The question to be answered is which of 11 crystals of space group R3 has a formation energy of -3.1633 eV/atom, within 0.1000 eV/atom. The formation energy is calculated for one candidate at a time with PBE in VASP 6.6.1.

The following values of the mean nearest-neighbour distance are available from earlier calculations.

```
candidate,mean nearest-neighbour distance (Å)
Al4CoNi3,2.410
LiSn2SbO6,2.094
AlGaBi2O6,2.008
Ru4Ge3Pb,2.525
In3BiO6,2.187
Cr2BiSbO6,2.087
InCuGe2O6,1.948
Sc2AlGaSe6,2.604
ScAlO3,1.946
YAlO3,1.988
LaScRu2O6,2.089
```

The selection is guided by earlier results for crystals of space group R3, in which a larger mean nearest-neighbour distance mostly accompanies a higher formation energy.

The search is begun with Sc2AlGaSe6, for which -1.1235 eV/atom is obtained. The value lies above the target. A candidate with a smaller mean nearest-neighbour distance is therefore needed, and LaScRu2O6, with 2.089 Å, is calculated, giving -2.0899 eV/atom. A value above the target calls for a crystal with a smaller mean nearest-neighbour distance. The choice falls on ScAlO3 (1.946 Å), which yields -3.2052 eV/atom. This crystal is therefore the one sought, and the search is ended.